Biaxial strain in the (111) plane needed to reach a target maximum zone-centre phonon frequency without LO shift for Mg4TeSe3 (Pm-3m)

Using SIESTA with PBEsol, we look for the biaxial strain in the (111) plane at which the maximum zone-centre phonon frequency without LO shift of Mg4TeSe3 (Pm-3m) comes to 290.84 cm⁻¹, to within 2.00 cm⁻¹. Sampling is restricted to -2, -1, 0, +1 and +2 %, with nothing in between.

Starting at 0 % yields 283.78 cm⁻¹. With the value below target and no direction yet known, a run at -1 % follows and yields 291.05 cm⁻¹. This falls within the tolerance, so the search for 290.84 cm⁻¹ ends with two runs. By interpolation, the setting for exactly 290.84 cm⁻¹ is roughly -0.97 %.